**Locating the biaxial strain in the (001) plane that yields a desired mean nearest-neighbour distance for CoNi2RuSi8 (P4mm)**

At which biaxial strain in the (001) plane does the mean nearest-neighbour distance of CoNi2RuSi8 (P4mm) reach 2.338 Å, within 0.001 Å? We answer this with PET-OMat-S calculations in UPET 0.3.1. Runs can be carried out only at -1, -0.5, 0, +0.5 and +1 %, with no intermediate settings.

We start at 0 % and obtain 2.341 Å.

−0.5 % is chosen next because the value is too high and stretching a crystal usually moves its atoms apart. This run gives 2.338 Å. No further adjustment is required, as this result meets the tolerance.